Which of 11 crystals of space group P6_3/mmc that contain sulfur has a formation energy of -1.167 eV/atom, within 0.060 eV/atom? To answer this, candidates are calculated one after another using r2SCAN in the unnamed plane-wave code. Earlier calculations give the following values of volume per atom for the candidates.

```
candidate,volume per atom (Å³)
GaInS3,21.16
AlAuS2,19.39
LiAlS2,19.48
TaInS2,21.00
AlAgS2,19.66
Sn2SN2,14.95
TaPbS2,21.97
AlCuS2,18.50
Ir2CS,12.90
SrNiS3,20.31
BaHfS3,25.49
```

Earlier results for crystals of space group P6_3/mmc that contain sulfur show that those with a larger volume per atom mostly have a lower formation energy, and this guides the choice of candidates.

Starting with AlCuS2 gives a formation energy of -0.859 eV/atom.

This is too high, so a crystal with a larger volume per atom comes next: AlAgS2, whose volume per atom is 19.66 Å³. It gives -0.876 eV/atom.

With the value above the target, a candidate with a larger volume per atom is needed, and TaInS2 (21.00 Å³) gives -1.023 eV/atom.

Drawing a straight line through the two latest results gives a volume per atom of about 22.31 Å³. TaPbS2, with 21.97 Å³, is the nearest of those remaining and gives -1.027 eV/atom.

The result lies above the target. The next choice, BaHfS3, has a larger volume per atom of 25.49 Å³ and gives -2.103 eV/atom.

The search ends without a match. Judging by the results so far and the rule used to guide the search, the sought crystal should have a volume per atom between 21.97 Å³ and 25.49 Å³, yet none of the untried candidates falls within that range. The closest result was that of TaPbS2, at -1.027 eV/atom.